Screening crystals of space group C2/m that contain oxygen for a given band gap

One candidate at a time, PBEsol+D3 calculations in SIESTA give the band gap of 9 crystals of space group C2/m that contain oxygen, until one reaches 0.864 eV within 0.100 eV.

Known from earlier work, the volume per atom of each candidate is shown below.

| candidate | volume per atom (Å³) |
|---|---|
| Mg5ZnO6 | 9.35 |
| SiSn3O8 | 11.11 |
| SiGe3O8 | 9.11 |
| Ga2O3 | 10.54 |
| AlIn2Cu3O6 | 12.31 |
| Al2O3 | 9.35 |
| Sr2Sb2S3O2 | 20.86 |
| Ca6Si2SO | 23.24 |
| In2Ge2O7 | 13.08 |

For crystals of space group C2/m that contain oxygen, previous calculations show a trend: as the volume per atom rises, the band gap mostly falls. A larger volume per atom therefore suggests a smaller band gap. For AlIn2Cu3O6, calculated first, the result is 0.663 eV. Too low. The next candidate should have a smaller volume per atom, so we take SiSn3O8 (11.11 Å³). Its result is 0.919 eV. Its value matches the target of 0.864 eV within the tolerance, so this is the crystal the search looked for.